### Searching crystals of space group Cmc2_1 for a wanted band gap

This entry searches 13 crystals of space group Cmc2_1 for one with a band gap of 1.963 eV, allowing 0.100 eV. I calculate candidates in turn with PBE, using Quantum ESPRESSO.

The following table shows the volume per atom of the candidates, as obtained in earlier calculations.

| candidate | volume per atom (Å³) |
|---|---|
| ZrGeTe4 | 32.0 |
| Si2As2O | 21.0 |
| Zn2CdS3 | 21.9 |
| K2Se3 | 31.6 |
| Sc2ZrGeO7 | 12.2 |
| Si2N2O | 12.2 |
| ScIn2N3 | 15.5 |
| Si2P2O | 19.0 |
| ScTaO4 | 13.1 |
| Al3PN2 | 13.3 |
| Al3AsN2 | 13.8 |
| NaGe2N3 | 12.6 |
| Al2InN3 | 12.2 |

For crystals of space group Cmc2_1, those whose volume per atom is larger have mostly had a band gap that is smaller, according to earlier results. That guides which candidate comes next.

The first candidate is Si2P2O, and its band gap comes out as 1.493 eV. Since the value is too low, a smaller volume per atom is needed. ScIn2N3 has 15.5 Å³ and gives 1.475 eV. The result for ScIn2N3 moved away from the target, against the rule of thumb, so volume per atom is not all that matters. The search continues. Since the value is too low, a smaller volume per atom is needed. NaGe2N3 has 12.6 Å³ and gives 2.301 eV. A linear estimate from the last two results gives a volume per atom of about 13.8 Å³. The closest remaining candidate is Al3AsN2 (13.8 Å³). Its result is 1.911 eV. So this is the crystal that fits the target of 1.963 eV. The search ends after four runs.